The formation energy was to come to -0.33 eV/atom, within 0.07 eV/atom, for one of 8 crystals that contain bismuth. The candidates were calculated singly with PBE in GPAW 26.7.0.

Each candidate's mean atomic mass, known beforehand, is given in the table below.

```json
[
  {"candidate": "MnSnBi", "structure": "Fmmm", "mean atomic mass (u)": 128},
  {"candidate": "FeBiTe3", "structure": "cubic perovskite", "mean atomic mass (u)": 130},
  {"candidate": "TlBiF4", "structure": "P-42_1m", "mean atomic mass (u)": 82},
  {"candidate": "Ca2Bi", "structure": "I4/mmm", "mean atomic mass (u)": 96},
  {"candidate": "Ag2Bi2Te3S3", "structure": "Cm", "mean atomic mass (u)": 111},
  {"candidate": "Bi2Sb2Te3Se3", "structure": "Pm", "mean atomic mass (u)": 128},
  {"candidate": "Mn2BiSbO6", "structure": "R3", "mean atomic mass (u)": 54},
  {"candidate": "BiSbP2O10", "structure": "P-1", "mean atomic mass (u)": 39}
]
```

For crystals that contain bismuth, a higher mean atomic mass had mostly gone with a higher formation energy in earlier results, and this was used to decide which candidate to try.

The calculation for TlBiF4, taken first, gave -2.19 eV/atom. The result was too low. Next came FeBiTe3, with a higher mean atomic mass of 130 u, which gave 0.29 eV/atom. A straight line through the last two results put the target at a mean atomic mass of about 118 u. Of the candidates left, Ag2Bi2Te3S3 came nearest, at 111 u, and gave -0.03 eV/atom. From the last two results, a linear estimate placed the target near a mean atomic mass of 93 u. The candidate closest to this, Ca2Bi with 96 u, gave -0.78 eV/atom. No untried candidate was found with a mean atomic mass between 96 u and 111 u, the range in which the results and the search rule placed the wanted crystal. The nearest value recorded was -0.03 eV/atom, for Ag2Bi2Te3S3. The search was closed at that point.